The question is which biaxial strain in the (0001) plane brings the band gap of CaMgTe2 (P3m1) to 2.20 eV, within 0.02 eV. Calculations with revPBE in Quantum ESPRESSO answer it. The calculations use structures relaxed earlier with PBEsol. The available settings are limited to 0, +1.2, +2.4 and +3.6 %.

The first run, at 0 %, gives 2.48 eV. Run one sat at the edge of the available settings and came out too high. With one side left to search, +1.2 % is next. Result: 2.38 eV.

From a straight line through the two latest results, the target is expected near +3.4 %. At +3.6 %, the nearest setting available, the result is 2.01 eV. By a linear estimate the target lies at about +2.4 %. The next run is at the nearest available setting, +2.4 %: 2.20 eV. The target was 2.20 eV. This result is within tolerance, and the search stops here.